The aim is to identify which of 13 crystals of space group P3 has a band gap of 3.483 eV within 0.100 eV. Candidates are calculated one after another with PBEsol in Quantum ESPRESSO.

The following table lists the volume per atom of every candidate, as known from earlier calculations.

| candidate | volume per atom (Å³) |
|---|---|
| Ta2RuN3 | 11.054 |
| Al5GaAsPN4 | 13.710 |
| Si3GeO8 | 16.221 |
| Na4TeSeO6 | 14.782 |
| AlGa4InN6 | 11.816 |
| Ta2WN3 | 11.036 |
| HfTi2GeO8 | 24.431 |
| MgZn4CdO6 | 12.432 |
| Si2GeSnO8 | 18.139 |
| Ta2NbN3 | 11.210 |
| TaNbVN3 | 10.585 |
| Ta3WMo2N6 | 10.967 |
| TiSi2SnO8 | 19.160 |

The choice of candidates is guided by earlier results for crystals of space group P3, in which a larger volume per atom mostly goes with a larger band gap. The calculation of MgZn4CdO6 is carried out first and gives 0.859 eV. This result is below the target, so a crystal with a larger volume per atom is taken next: Si2GeSnO8, whose volume per atom is 18.139 Å³. It gives 2.911 eV. A linear estimate from the last two results places the target near a volume per atom of 19.730 Å³. The closest remaining candidate is TiSi2SnO8, at 19.160 Å³, which yields 3.545 eV. This is within the tolerance around the target of 3.483 eV, so this crystal is the one sought. The search is ended after three runs.